### Finding a crystal with a wanted defect formation energy among lead vacancies in crystals that contain oxygen

The question was which of 9 lead vacancies in crystals that contain oxygen has a defect formation energy of 4.974 eV, within 0.200 eV. The defect formation energy had to be calculated with r2SCAN in the unnamed code for one candidate at a time.

From earlier calculations, the outward shift of the neighbours of every candidate is already known. The values are as follows.

| candidate | crystal structure | defect | mean outward shift of neighbours (Å) |
|---|---|---|---|
| MoPbO4 | I4_1/a | Pb vacancy, cell of 23 atoms | 0.2 |
| CaRuPb2O6 | R-3 | Pb vacancy, cell of 29 atoms | 0.2 |
| PbTiO3 | P4mm | Pb vacancy, +2% biaxial strain in the (001) plane, cell of 39 atoms | 0.1 |
| CrPb2O5 | C2/m | Pb vacancy (3-fold site), cell of 31 atoms | 0.4 |
| Ti2SnPb3O9 | Cm | Pb vacancy (3-fold site), cell of 44 atoms | 0.1 |
| PbO2 | Pbcn | Pb vacancy, cell of 23 atoms | 0.0 |
| ScNbPb2O6 | Amm2 | Pb vacancy, cell of 29 atoms | 0.3 |
| ScTaPb2O6 | Amm2 | Pb vacancy, cell of 29 atoms | 0.2 |
| Ba3HfPb2O9 | P4/mmm | Pb vacancy, cell of 29 atoms | 0.1 |

In earlier results for lead vacancies in crystals that contain oxygen, the outward shifts of the neighbours and defect formation energies mostly move in opposite directions, a larger outward shift of the neighbours going with a lower defect formation energy. I used this when choosing among the candidates. Starting with the Pb vacancy in MoPbO4, I obtained a defect formation energy of 5.862 eV. To bring the value down, the next crystal needed a larger outward shift of the neighbours. I took the Pb vacancy in ScNbPb2O6, with 0.3 Å, and the result was 5.089 eV. This is the crystal I was looking for, so the search ends here.